Using SevenNet-l3i5 in SevenNet, we look for the pressure that brings the lattice parameter a of CuPd2Sn (P4/mmm) to 4.070 Å, within 0.005 Å. Only the settings 0, 2, 4 and 6 GPa are available for runs.

We start at 0 GPa, which gives 4.079 Å.

The value so far is too high. Since pressure usually shortens the lattice parameters, the next run moves to 2 GPa, which gives 4.056 Å. The search ends without a match. 0 GPa and 2 GPa are adjacent settings whose results bracket 4.070 Å, yet both fall outside the tolerance. 0 GPa comes closest, giving 4.079 Å. Interpolating linearly between them puts the target at roughly 0.8 GPa.